Finding the biaxial strain in the (001) plane that gives CoSbO3 (P4mm) a target in-plane stress

We look for the biaxial strain in the (001) plane at which CoSbO3 (P4mm) has an in-plane stress of −4.00 GPa, within 0.40 GPa, and run rev-vdW-DF2 calculations in VASP 6.6.1 to find it. Runs exist only at the following settings: -1.6, -0.8, +0.8 and +1.6 %.

We start at −0.8 % and obtain −1.85 GPa. The value so far is too high. Since more stretching needs more tensile stress, the search moves to −1.6 %, which gives −3.85 GPa. The result is close enough to the target, and no further run is needed.